### Tuning the volume per atom of WSe2 (P6_3/mmc) by pressure

The volume per atom of WSe2 (P6_3/mmc) should reach 18.84 Å³ within 0.09 Å³. The pressure is varied to find the point. Method: LDA, program: SIESTA. The choice is limited to 0, 2, 4 and 6 GPa. Runs at other settings are not possible.

Run 1, at 0 GPa: 19.62 Å³. Current value: too high. Since pressure lowers the volume per atom, the search moves toward 4 GPa. The run at 4 GPa gives 18.61 Å³.

The results at 0 GPa and 4 GPa lie on either side of the target. 2 GPa sits between them and gives 19.05 Å³. Result: no available setting fits. The target of 18.84 Å³ falls between 2 GPa and 4 GPa. Neither result is within the tolerance. Best result: 2 GPa, with 19.05 Å³. A straight line between the two would hit the target near 3.0 GPa.